This section determines the biaxial strain in the (0001) plane that gives Hf2Ti2NbC5 (R3m) a density of 8.664 g/cm³, within 0.020 g/cm³, from r2SCAN calculations in VASP. The available settings are limited to -1.5, -0.75, 0, +0.75 and +1.5 %.

The search begins at 0 %, which gives 8.871 g/cm³. We know that stretching a crystal usually lowers its density. As the present value is too high, the search continues with +1.5 % and obtains 8.678 g/cm³. This lies within the tolerance of the target, and the search ends here.